## A target density among crystals that contain caesium

Target: a density of 2.6 g/cm³, within 0.1 g/cm³. Candidates: 15 crystals that contain caesium. Each is calculated in turn with PBE, using the unnamed plane-wave code.

The mean atomic mass of each candidate is already known:

```
candidate	structure	mean atomic mass (u)
CsLi2	Pn-3m	48.9
CsPbI3	cubic perovskite	144.2
CsAg2	P4/nmm	116.2
CsIr3	Cu3Au type	177.4
CsCd2	cubic Laves	119.2
Cs2ZnH4	Pnma	47.9
Cs3S	I4/mmm	107.7
Cs2Cu	cubic Laves	109.8
Cs3Ta	Cu3Au type	144.9
CsGe3	ReO3 type	87.7
CsCr3	Cu3Au type	72.2
CsI	P4mm	129.9
CsGa3Pt2	P6/mmm	122.0
Cs3Cu	Cu3Au type	115.6
CsTl	P4/mmm	168.6
```

For crystals that contain caesium, a higher mean atomic mass has mostly gone with a higher density in earlier results, and the choice follows this. For CsI, the first candidate, the density is 4.2 g/cm³. The value exceeds the target, so the choice moves to a lower mean atomic mass. Cs2Cu (109.8 u) gives 2.6 g/cm³. After two runs, Cs2Cu meets the target with 2.6 g/cm³.